**Search over biaxial strain in the (10-10) plane for a chosen mean nearest-neighbour distance in Al4Ni3Cu2Pt (P3m1)**

Runs with PBEsol in VASP 6.6.1 are used to locate the biaxial strain in the (10-10) plane at which the mean nearest-neighbour distance of Al4Ni3Cu2Pt (P3m1) equals 2.397 Å, within 0.001 Å. Only the following settings are open for runs: -0.5, 0, +0.5 and +1 %.

First run at 0 %: 2.388 Å. So far the value is too low. The next run uses +0.5 %, chosen because stretching a crystal usually moves its atoms apart. It gives 2.393 Å. The last two runs, joined by a straight line, put the target near +0.90 %. At +1 %, the nearest setting, the result is 2.397 Å. The target was 2.397 Å, and this result is within tolerance. Done.